To find the biaxial strain in the (001) plane at which Mg2Ge2Te3Se3 (Cm) had a mean nearest-neighbour distance of 2.6229 Å, within 0.0010 Å, a series of r2SCAN+rVV10 calculations was run in VASP 6.6.1. Runs were possible at -2, -1, 0 and +1 % and at no intermediate or further settings.

Starting at -1 %, the first result was 2.6294 Å. At this stage the result was too high. It is known that stretching a crystal usually moves its atoms apart, so the search moved to -2 %. There the value was 2.6233 Å. This met the target within the tolerance, which concluded the search.